### Electron affinity among films that contain arsenic

Here the target is an electron affinity of 3.63 eV, within 0.03 eV. There are 11 films that contain arsenic to choose from. We work through them one at a time with PBE+D3 in GPAW. The structures were relaxed beforehand with PBE. Each candidate's band gap is already known from earlier work. Here they are.

\begin{tabular}{lrrr}
\hline
candidate & crystal structure & film & band gap (eV) \\
\hline
Ga4In2AsP4N(100) & – & 8 Å, N at the surface & 1.0 \\
AlGa2As2N(010) & Imm2 & 7.7 Å & 0.2 \\
Ga4In2SbAsP4(100) & – & 8 Å, Sb at the surface & 1.2 \\
GaInAs2(11-20) & P3m1 & 8.4 Å & 1.1 \\
BAsO4(100) & I-4 & 4.6 Å & 2.7 \\
GaInAsN(11-20) & P3m1 & 7.4 Å & 0.3 \\
GaInAsP(11-20) & P3m1 & 4.1 Å & 1.9 \\
InAs(110) & zinc blende & 13.1 Å & 0.5 \\
Ga3As2P(100) & Imm2 & 8.0 Å & 1.2 \\
Ga2InSbAs2(11-20) & P3m1 & 8.6 Å & 0.9 \\
Ge15As2N18(0001) & – & 8 Å, As at the surface & 0.9 \\
\hline
\end{tabular}

For films that contain arsenic, earlier results link band gap and electron affinity. Where the band gap is larger, the electron affinity is mostly smaller. That steers the search.

The first candidate is Ga4In2SbAsP4(100). Its electron affinity comes out at 3.81 eV. The result is above the target. We move to GaInAsP(11-20), with a larger band gap of 1.9 eV. Its result is 3.65 eV. This crystal meets the target of 3.63 eV. The search is complete.